Which of 12 crystals that contain gallium has a band gap of 0.635 eV, within 0.100 eV? To find out, I calculated the band gap for one candidate at a time. I used HSE06 in VASP. The structures used here come from an earlier relaxation with r2SCAN.

The mean atomic mass does not need to be calculated. The table lists it for every candidate.

| candidate | mean atomic mass (u) |
|---|---|
| AlGa5As2N4 (Cm) | 48.46 |
| Ga2S3 (I4_1md) | 47.13 |
| Al3GaSb2As2 (Pm) | 68.00 |
| AlGaIn2O6 (Cm) | 42.23 |
| Ga2PN (Pmn2_1) | 46.11 |
| GaInN2 (P3m1) | 53.14 |
| Ga4In3Sb7 (R3m) | 105.41 |
| Ga3In2As5 (Cm) | 81.34 |
| GaInSbAs (Pmm2) | 95.31 |
| ScGa2InO6 (P-3m1) | 39.52 |
| AlGaIn3Sb5 (Pm) | 105.00 |
| SrGaSiH (P3m1) | 46.61 |

The choice of candidate follows earlier results. For crystals that contain gallium, the band gap mostly falls as the mean atomic mass rises.

The search begins with Ga2S3. Its band gap is 3.751 eV. The last result is above the target. So I looked for a higher mean atomic mass. AlGaIn3Sb5 has a mean atomic mass of 105.00 u and gives 0.599 eV. The result lies within the tolerance. This crystal is the answer, found after two runs.